**Search over the biaxial strain in the (10-10) plane for a desired density of MoP (WC type)**

We want to find the biaxial strain in the (10-10) plane at which MoP (WC type) has a density of 7.31 g/cm³, allowing a tolerance of 0.02 g/cm³. The calculations use vdW-DF-cx in Quantum ESPRESSO. Only the settings -2, -1, 0, +1 and +2 % were available for the runs.

The initial setting is 0 %, and it gives 7.40 g/cm³.

With the value too high, the choice of the next setting follows from the fact that stretching a crystal usually lowers its density. Accordingly, +2 % is tried next, and it yields 7.22 g/cm³.

A straight line through the last two runs reaches the target at about +1.0 %. The nearest available setting is +1 %, which gives 7.31 g/cm³.

This is within the tolerance, and the search ends with three runs in total.